At which share of Ga replaced by Al does the mean nearest-neighbour distance of GaInN2 (P3m1) come to 1.967 Å? The tolerance is 0.002 Å. To answer this, I ran r2SCAN calculations in the unnamed code. The set of possible settings is 0, 33.3, 66.7 and 100 %, and no others can be run.

The search begins at 66.7 %. Here the result is 1.958 Å.

The result is below the target. With only one run, the direction is not yet known. A second run at 33.3 % gives 1.967 Å. This value is close enough to 1.967 Å. No further runs are needed.